**The in-plane stress of MoSe2 (P6_3/mmc) as a function of biaxial strain in the (0001) plane**

We look for the biaxial strain in the (0001) plane that brings the in-plane stress of MoSe2 (P6_3/mmc) to 1.91 GPa, to within 0.40 GPa, calculating with PBE+D3(BJ) in GPAW 26.7.0. Only the settings -2, -1, +1 and +2 % were available for the calculations.

At -1 %, the first calculation gives -2.30 GPa. The value so far is too low. Since more stretching needs more tensile stress, the next setting should lie on the side that corrects this, so we try +1 %, which gives 2.13 GPa. With this result inside the tolerance, we can stop the search. To hit 1.91 GPa exactly, interpolation between the runs suggests about +0.90 %.